LDA calculations in SIESTA, one candidate at a time, are used to find which of 9 films that contain niobium has an ionisation energy of 6.90 eV to within 0.07 eV. Structures were relaxed beforehand with PBE. The candidates and their band gaps, as found in earlier calculations, are as follows.

```
candidate         crystal structure    film  band gap (eV)
TaNbO5(010)                  P2_1/m   7.7 Å          2.249
Li2NbBiO6(11-20)                R-3   5.3 Å          0.936
Nb3N5(001)                     Cmcm   5.2 Å          0.383
HfNbO4(010)                    Pmmn   7.2 Å          0.161
LiNbS3(11-20)                   R3c   6.3 Å          1.044
NbNO(001)                    P2_1/c   5.1 Å          1.457
YNbO4(001)                     P2/c   8.0 Å          3.461
LiNbO3(11-20)                   R3c  10.4 Å          2.999
Li2TaNbO6(010)                 Amm2   6.6 Å          3.742
```

In earlier results for films that contain niobium, band gap and ionisation energy mostly rise together: a larger band gap goes with a higher ionisation energy. The next candidate is chosen on that basis. The first candidate is Nb3N5(001). Its ionisation energy comes out as 5.54 eV. To bring the value up, TaNbO5(010) is chosen for its larger band gap (2.249 eV). Result: 6.62 eV. Linear estimate: target near band gap 2.733 eV. LiNbO3(11-20), at 2.999 eV, is closest among those left and gives 6.89 eV. The result is close enough to 6.90 eV, and the search ends with this crystal.